Looking for the biaxial strain in the (110) plane that gives SrTiO3 (cubic perovskite) the wanted band gap

Looking for the biaxial strain in the (110) plane that puts the band gap of SrTiO3 (cubic perovskite) at 2.984 eV to within 0.010 eV, using G0W0@PBE calculations in ABINIT. The structures used here were relaxed with PBE first. The available settings are limited to -1, 0, +1 and +2 %, and the answer must be sought among these.

We started at 0 % and got 3.197 eV. Too high so far. To see which direction helps, a second run at +1 %: 3.099 eV. A straight line through the last two runs hits the target at about +2.2 %. The nearest available setting is +2 %, which gives 2.991 eV. That matches 2.984 eV within the tolerance. Search finished.